### Target strain normal to the plane of Si3Ge3Sn2 (Cm): determination of the required biaxial strain in the (100) plane

Sought is the biaxial strain in the (100) plane at which Si3Ge3Sn2 (Cm) has a strain normal to the plane of -0.93 %, within 0.10 %. Calculations with PBEsol in GPAW 26.7.0 are used. Results can be obtained at -1.6, -0.8, +0.8 and +1.6 % and at no intermediate or additional settings.

The first run, at -1.6 %, gives 1.04 %. It is known that a crystal that is stretched in a plane usually gets thinner across it. With the current value too high, -0.8 % was therefore chosen next, and 0.50 % was obtained. A linear estimate from the last two runs puts the target near +1.32 %. At +1.6 %, the closest setting available, -0.99 % is obtained. This is within the tolerance, and the search ends.